At which strain along [0001] under uniaxial stress does the transverse strain of CoNi4Si10 (R-3m) come to 0.16 %? The tolerance is 0.03 %. Runs are done with LDA in SIESTA. Calculations can be done for -1.5, -0.75, +0.75 and +1.5 % and for no other settings.

Run 1, at −1.5 %: 0.35 %.

The value so far is too high. It is known that a crystal that is stretched in one direction usually shrinks across it. So the next setting is −0.75 %. It gives 0.17 %. The target was 0.16 %. This result is within the tolerance. No further runs are needed.